The aim is to find the biaxial strain in the (11-20) plane at which In3CoCu (P3m1) has a volume per atom of 18.86 Å³, to within 0.03 Å³. Runs are made with MACE-MPA-0 in MACE 0.3.16. Only the following settings can be run: -1, 0, +1 and +2 %.

The first run, at −1 %, gives 18.44 Å³.
Current value: too low. Because stretching a crystal usually gives it more volume, the search moves toward 0 %. Result: 18.64 Å³.
Drawing a straight line through the last two points puts the target near +1.1 %. We run at +1 %, the closest setting, and get 18.84 Å³.
The result falls within the tolerance. No further runs are needed.